**Progress report: searching crystals that contain oxygen for a chosen density**

This search covers 11 crystals that contain oxygen. The aim is a density of 6.81 g/cm³, with a tolerance of 0.20 g/cm³, and the density is computed with SevenNet-l3i5 in SevenNet 0.13.0 for one candidate at a time.

Below is the mean atomic mass of each candidate, which is available before any of the new calculations.

| candidate | structure | mean atomic mass (u) |
|---|---|---|
| NiSnO3 | R3c | 45.08 |
| Ba2SrNb3O9 | P-3m1 | 52.33 |
| ScTaO4 | P-1 | 48.32 |
| Ti3CO8 | P3m1 | 23.63 |
| GaInAg2O4 | P2/c | 58.03 |
| Zn3CdO4 | Cm | 46.57 |
| Sr2AgAuO4 | C2/m | 68.01 |
| LiLaSn2O6 | I-42m | 47.93 |
| TiSnPb2O6 | I4/m | 67.70 |
| SiO2 | I4/mmm | 20.03 |
| MgSc3ZnAlO8 | R3m | 27.11 |

Within crystals that contain oxygen, earlier results link a higher mean atomic mass to a higher density in most cases. This relation shapes the choice of candidates.

A first run for NiSnO3 yields 6.56 g/cm³. This falls short of the target. A candidate with a higher mean atomic mass is needed, and Zn3CdO4, with a mean atomic mass of 46.57 u, gives 5.74 g/cm³. Against the rule of thumb, Zn3CdO4 takes us further from the target. Clearly the mean atomic mass is not the only factor. Since the value is too low, we picked GaInAg2O4, which has a higher mean atomic mass of 58.03 u. The result is 6.91 g/cm³. This is within the tolerance, so this crystal is the one sought.